In this example we want to find the strain along [100] under uniaxial stress at which the band gap of ZrO2 (P4_2/nmc) comes to 3.909 eV, within 0.005 eV. We answer this with calculations using PBEsol in ABINIT. Only -1, 0, +1 and +2 % are available as settings for the runs, and any answer must be chosen from among them.

Our first calculation, at 0 %, yields 3.996 eV.

That lies above the target, and one run alone cannot tell us the direction. A second run at -1 % gives 4.004 eV.

The direction of the last step was wrong, so we switch to the other side with a run at +2 %. This yields 3.911 eV.

That result is close enough to the target, 3.909 eV, and the search ends after three runs.